# Search for the biaxial strain in the (001) plane that gives Cs2TeCl6 (Fm-3m) a target density

At which biaxial strain in the (001) plane does Cs2TeCl6 (Fm-3m) have a density of 3.554 g/cm³? A deviation of up to 0.006 g/cm³ is accepted. The search uses PBEsol calculations run in VASP 6.6.1. Runs are possible only at the following settings: -1, 0, +1 and +2 %.

The first run is made at +1 %. It gives 3.514 g/cm³.

Status: the value is too low. Known relation: stretching a crystal usually lowers its density. Next setting: 0 %. Result: 3.553 g/cm³.

This matches the target of 3.554 g/cm³ closely enough. The search ends.